Searching crystals of space group Pa-3 for a chosen linear thermal expansion coefficient at 300 K

One by one, 10 crystals of space group Pa-3 can be calculated with PBEsol in Quantum ESPRESSO. The question is which of them has a linear thermal expansion coefficient at 300 K of 9.46 ×10⁻⁶/K, within 0.10 ×10⁻⁶/K.

Earlier calculations supply one number per candidate, the Debye temperature:

| candidate | elastic Debye temperature (K) |
|---|---|
| AuSb2 | 195.32 |
| SiO2 | 1197.70 |
| RuSe2 | 450.53 |
| PtAs2 | 371.35 |
| GeO2 | 771.90 |
| OsS2 | 530.63 |
| RuTe2 | 359.66 |
| SnO2 | 559.37 |
| PtSb2 | 281.79 |
| RuS2 | 620.74 |

A pattern from earlier results for crystals of space group Pa-3 helps here: those whose Debye temperature is higher mostly have a linear thermal expansion coefficient at 300 K that is smaller.

First up is PtAs2, which gives 6.59 ×10⁻⁶/K.

The result lies below the target. We move to a crystal with a lower Debye temperature, AuSb2 (195.32 K), and get 9.50 ×10⁻⁶/K.

This is the crystal the search was looking for, found after two runs.